**The net spin moment per atom across crystals that contain nitrogen and the crystal closest to a target**

Target: a net spin moment per atom of 0.14 μB, with a tolerance of 0.03 μB, from a pool of 8 crystals that contain nitrogen. We calculate candidates one by one with PBE in ABINIT.

Earlier calculations give the density of states near the Fermi level of each candidate. The table below lists them.

```
candidate  structure  DOS within 0.2 eV of the Fermi level (states/eV per atom)
MnIr3N         Pm-3m                                                        0.8
Ti2CrN3        P-3m1                                                        0.5
Ta2MoN3        P-62m                                                        0.6
Ta2NbCrN4       P3m1                                                        0.3
CdCo3N         Pm-3m                                                        0.9
TaCrN2          Imm2                                                        0.5
CrN        rock salt                                                        1.0
CrInCN        P4/mmm                                                        0.5
```

We can use what is known for crystals that contain nitrogen. In earlier results, those with a higher density of states near the Fermi level mostly had a larger net spin moment per atom, so that is how we pick.

The first candidate is CrN, and its net spin moment per atom comes out as 1.32 μB. Above the target, so a lower density of states near the Fermi level is next: Ta2NbCrN4 with 0.3 states/eV per atom. Result: 0.16 μB. That is close enough to 0.14 μB. This crystal is the answer, and the search took two runs.